The question here is at which strain along [100] under uniaxial stress the uniaxial stress of Ti3NbSi8 (Pmm2) reaches 2.374 GPa, within 0.500 GPa. It is answered with PBEsol calculations in GPAW 26.7.0. For this question the available runs cover -2, -1, +1 and +2 % only.

A first calculation at -2 % returns -4.611 GPa. So far the result is too low. It is known that more stretching needs more tensile stress, so +1 % is the natural next step, and it gives 2.225 GPa. With this the result falls inside the tolerance, so no further runs are needed.